### Finding the biaxial strain in the (100) plane at which WMoO6 (Pmma) reaches a given strain normal to the plane

At which biaxial strain in the (100) plane does the strain normal to the plane of WMoO6 (Pmma) come to 0.34 %, to within 0.03 %? We answer this question with PET-OMat-S calculations in UPET. The search is restricted to the settings at which runs can be performed, namely -2, -1, +1 and +2 %.

The calculation at −1 %, our starting point, gives 0.18 %. As the value found so far is too low and a crystal that is stretched in a plane usually gets thinner across it, the search continues with −2 %. The result at this setting is 0.36 %. The result is within the tolerance, so the target of 0.34 % is met and no further runs are needed. An interpolation between the runs places the exact value 0.34 % at roughly −1.89 %.